Our goal is a volume per atom of 13.72 Å³ for AlGa2P3O12 (C2), within 0.01 Å³, and the setting we can change is the strain along [010] under uniaxial stress. We find it by running PBE calculations in VASP. To answer this, we work with a short list of settings: 0, +1, +2 and +3 %. No other settings can be used for the runs.

The first run, at +2 %, gives 13.80 Å³.

The value so far is too high. We know that stretching a crystal usually gives it more volume, so the next setting should lie on the side this points to. We try 0 %, which gives 13.63 Å³.

The last two runs define a straight line, and that line reaches the target near +1.1 %. The closest setting on offer is +1 %. It gives 13.72 Å³.

That result lies within the tolerance, and we can stop here. The search took three runs.